The volume per atom of Sc2Zn2P2C (P-6m2) as a function of biaxial strain in the (0001) plane: locating a target value

Using PBE in SIESTA 5.4.2, we search for the biaxial strain in the (0001) plane at which the volume per atom of Sc2Zn2P2C (P-6m2) equals 16.2 Å³, give or take 0.1 Å³. Calculations are available only at -3.6, -2.4, -1.2 and 0 %, so the answer has to be one of these settings.

At 0 %, the starting point, the result is 17.3 Å³. With the value too high, the relevant fact is that stretching a crystal usually gives it more volume. Accordingly the next run uses −2.4 %, giving 16.6 Å³.

Fitting a straight line to the last two runs puts the target at about −3.8 %. We take −3.6 %, as close as we can get, and find 16.3 Å³. This lies within the tolerance, so 16.2 Å³ counts as reached after three runs in total.